Using PBEsol in VASP, runs at several settings of the biaxial strain in the (001) plane are made until the band gap of Ag5PS4I2 (Amm2) lies within 0.01 eV of 0.91 eV. The available settings are limited to -1, 0, +1 and +2 %.

The first run, at -1 %, gives 1.07 eV. Settings on only one side remain after the first run, at an extreme setting, returned a value that is too high. Running 0 % next gives 0.99 eV. A linear estimate from the last two runs places the target near +1.0 %. The closest setting that can be run is +1 %, and it gives 0.91 eV. With 0.91 eV at +1 %, the target of 0.91 eV is met after three runs.